The question here is at which biaxial strain in the (001) plane the in-plane stress of TiW (Cmmm) reaches 5.33 GPa, within 0.60 GPa. We answer it with PBEsol calculations in VASP. Runs can be done at -2, -1, +1 and +2 %, but not at any setting in between or beyond.

At −2 %, the first result is −6.60 GPa. The value we have is too low, and we know that more stretching needs more tensile stress. That points us to +1 %. This run gives 3.04 GPa. Drawing a straight line through the last two points puts the target near +1.7 %, so we run at +2 %, the closest setting available, and get 5.52 GPa. That is close enough to the target of 5.33 GPa, so the search ends after three runs.

For reference, here are all the runs in the order they were carried out.

```
strain (%)  in-plane stress (GPa)
−2                          −6.60
1                            3.04
2                            5.52
```